The question is which strain along [001] under uniaxial stress brings the density of SiSn3O8 (Cmmm) to 6.389 g/cm³, within 0.004 g/cm³. It is answered with rigid-ion Morse in LAMMPS 22 Jul 2025. The data set covers 0, +1, +2 and +3 % and no other settings.

At 0 %, the first run gives 6.450 g/cm³.

Because stretching a crystal usually lowers its density, a value that is too high calls for a move to +1 %. The run with +1 % gives 6.420 g/cm³.

A linear estimate from the last two runs gives about +2.0 %. We run at the nearest setting, +2 %, and get 6.391 g/cm³.

The result is within the tolerance, so no further run is needed.